The exercise asked at which biaxial strain in the (001) plane the minimum direct gap of SiGeO4 (Cmmm) reached 5.079 eV, within 0.030 eV. Calculations with G0W0@PBE in VASP were used to answer it. The structures used here had first been relaxed with a different method, PBEsol. Calculations were limited to the settings -2, -1, 0, +1 and +2 %.

The search started with a run at 0 %, which gave 5.370 eV. The value was too high. Since one run could not tell us the direction, we tried +1 % next and obtained 5.203 eV. Treating the last two results as lying on a straight line gave an estimate of about +1.7 %, so the next run was made at +2 %, yielding 5.063 eV. The value was within the tolerance of the target, which ended the search.